At which biaxial strain in the (11-20) plane does the volume per atom of Ga2InSb2As (P3m1) reach 30.173 Å³, within 0.030 Å³? Calculations with MACE-MPA-0 in MACE answer this. The possible settings are -0.5, 0, +0.5 and +1 %. Values between them were not calculated.

At 0 %, the first result is 29.972 Å³. The result so far was too low. Since stretching a crystal usually gives it more volume, the next run used +1 %. It gave 30.362 Å³. By a linear estimate, the target lies at about +0.52 %. The run is made at +0.5 %, the nearest possible setting. It yields 30.166 Å³. The value is within the tolerance of the target, so the search stopped.

A full list of the runs follows. The table keeps the order in which they were made.

| strain (%) | volume per atom (Å³) |
|---|---|
| 0 | 29.972 |
| 1 | 30.362 |
| 0.5 | 30.166 |